Finding a crystal with a given Debye temperature among crystals that contain lead

This page records a search among 12 crystals that contain lead for a Debye temperature of 342 K, with a tolerance of 10 K. Each candidate is calculated in turn with PBE in VASP 6.6.1. The table below lists the volume per atom for each candidate, taken from earlier calculations.

| candidate | structure | volume per atom (Å³) |
|---|---|---|
| MgPb2SeS2 | Immm | 24.962 |
| BaCaTi4Pb2O12 | Amm2 | 13.788 |
| Fe2SnPbO6 | R3 | 12.392 |
| MgPbO3 | R3c | 12.553 |
| Pb5Te4Se | C2/m | 34.263 |
| Pb3TeSeS | P3m1 | 30.688 |
| Pb2SeS | R-3m | 28.537 |
| Li2TlPb | Heusler | 22.008 |
| ZrHfPb2O6 | Cm | 14.831 |
| Mg4SnPbO8 | F-43m | 11.976 |
| Pb2SeS | P4/mmm | 28.616 |
| Mg3Sn2PbSe6 | C2/m | 24.892 |

The choice is guided by earlier results for crystals that contain lead, in which candidates with a larger volume per atom mostly have a lower Debye temperature. We start with Fe2SnPbO6, which gives 358 K. The result is too high. Choosing a larger volume per atom, we take BaCaTi4Pb2O12, whose volume per atom is 13.788 Å³, and get 367 K. Contrary to the rule of thumb, BaCaTi4Pb2O12 takes us further from the target. The volume per atom evidently does not decide everything, and we carry on. Since the value is too high, a crystal with a larger volume per atom comes next. That is Li2TlPb, at 22.008 Å³, and it yields 143 K. From a straight line through the last two results, the volume per atom we want is about 14.705 Å³. The nearest remaining candidate is ZrHfPb2O6 (14.831 Å³), giving 345 K. This crystal is the one sought, which ends the search after four runs.